# Searching crystals that contain arsenic for a given band gap

The question now is which of 11 crystals that contain arsenic has a band gap of 0.650 eV, to within 0.030 eV. I calculate the band gap with WC in GPAW, one candidate at a time. Before these calculations, the structures had been relaxed with another method, namely HSE06. For every candidate the mean atomic mass is known in advance, as the following table shows.

```
candidate	structure	mean atomic mass (u)
ZnSiAsP	I2_12_12_1	49.84
CdSiAsP	Cc	61.60
Al2BAs3	Imm2	48.26
ZnSiAs2	I-42d	60.83
ZnGaAsS	R3m	60.52
Mg4ZnHgAs4	P3m1	66.29
ZnSiAsP	P-4	49.84
GaAlAs2	I-42d	61.64
AlInAs2	P3m1	72.91
ZnCdSi2As4	I-4	66.71
Cd2SiGeAs2P2	P1	67.17
```

For crystals that contain arsenic, I know from earlier results that the band gap mostly falls as the mean atomic mass rises. Where I need a smaller band gap, I pick a candidate whose mean atomic mass is higher.

1. Starting with GaAlAs2, I get 1.131 eV.
2. That is too high, so I turn to a crystal with a higher mean atomic mass: AlInAs2, at 72.91 u. It gives 0.480 eV.
3. A linear estimate from the last two runs gives a mean atomic mass of about 69.97 u. The closest candidate still available is Cd2SiGeAs2P2, at 67.17 u, and it comes out at 0.647 eV.

The result lies within the tolerance of the target, which makes this the crystal I wanted.